## Matching a target bulk modulus within crystals with the zinc-blende structure

A crystal is sought among 9 crystals with the zinc-blende structure whose bulk modulus lies within 3.00 GPa of 60.20 GPa. The candidates are calculated in turn with LAK, run in VASP 6.6.1.

Values of mean nearest-neighbour distance, known from earlier calculations, are as follows for each candidate.

```
candidate  mean nearest-neighbour distance (Å)
InSb                                     2.899
InP                                      2.588
AlP                                      2.380
AlSb                                     2.714
BP                                       1.972
GaP                                      2.389
SnC                                      2.208
CdS                                      2.587
SiSn                                     2.642
```

For crystals with the zinc-blende structure, earlier results suggest that a larger mean nearest-neighbour distance usually comes with a lower bulk modulus, so the choice follows that trend.

The first candidate is AlP. Its bulk modulus comes out as 90.46 GPa. Since the value exceeds the target, we turn to a crystal with a larger mean nearest-neighbour distance, CdS (2.587 Å). Its result is 58.11 GPa. Since this value is within the tolerance of the target, the crystal is the one sought, found after two runs.